For RbKAu2O4 (Amm2), I look for the biaxial strain in the (001) plane at which the volume per atom comes to 19.11 Å³, within 0.04 Å³, using PET-MAD-S 1.6+D3(BJ) in UPET. Keep in mind that the setup allows -3, -2, -1 and 0 % and nothing else.

Starting at 0 %, I get a value of 19.96 Å³. So far the value comes out too high. I choose -2 % next because stretching a crystal usually gives it more volume, and it gives 19.40 Å³.

A straight line through the last two results points to about -3.0 %. I run -3 %, the closest setting available, and it gives 19.14 Å³. That result is close enough to 19.11 Å³, and the search ends after three runs.